The question to be answered is which of 12 crystals of space group Fm-3m that contain copper has a bulk modulus of 220 GPa, within 4 GPa. The bulk modulus is calculated for one candidate at a time with PBEsol in the unnamed code.

For each candidate, the mean nearest-neighbour distance has been calculated previously. These values are collected in the table.

| candidate | mean nearest-neighbour distance (Å) |
|---|---|
| CuAg7 | 2.832 |
| NiCu7 | 2.508 |
| Ni6Cu2C | 1.995 |
| InCu6Sn | 2.685 |
| Cu7Pd | 2.555 |
| Cu7Au | 2.580 |
| InCu7 | 2.606 |
| CuAu7 | 2.854 |
| Cr6Cu2CN | 2.029 |
| Cu7Ge | 2.551 |
| GaCu7 | 2.546 |
| Ni7Cu | 2.456 |

Among crystals of space group Fm-3m that contain copper, a larger mean nearest-neighbour distance has mostly been found to go with a lower bulk modulus. The choice of candidates is guided accordingly.

The first candidate chosen is CuAu7. Its bulk modulus is calculated as 172 GPa. Since the result falls short of the target, the next candidate should have a smaller mean nearest-neighbour distance. GaCu7 is chosen (2.546 Å), and 160 GPa is obtained. The outcome for GaCu7 moves away from the target, so the mean nearest-neighbour distance is seen to be an imperfect guide. The search is continued with the remaining candidates. A value below the target calls for a crystal with a smaller mean nearest-neighbour distance. The choice falls on Ni6Cu2C (1.995 Å), which yields 222 GPa. The search is concluded here, as this crystal gives the required value.